The question here is at which pressure the density of Pt (fcc) reaches 21.839 g/cm³, within 0.050 g/cm³, and we answer it with SCAN calculations in GPAW 26.7.0. What we have to work with is a fixed set of settings, namely 0, 3, 6 and 12 GPa.

The first run is at 12 GPa, and it comes out at 22.584 g/cm³. What we have so far is too high. Physics helps here: pressure raises the density. Following that, the next setting is 3 GPa, and it gives 21.948 g/cm³. That moved the right way but not far enough, so we go further, to 0 GPa, and get 21.720 g/cm³. What we end up with is a target, 21.839 g/cm³, caught between 0 GPa and 3 GPa, two adjacent settings whose results both miss it by more than the tolerance. Of the two, 3 GPa comes closer, giving 21.948 g/cm³, and a linear estimate between them places the target at about 1.6 GPa.

To keep track of everything, the table below collects every run described above, in the order it was made.

```
pressure (GPa),density (g/cm³)
12,22.584
3,21.948
0,21.720
```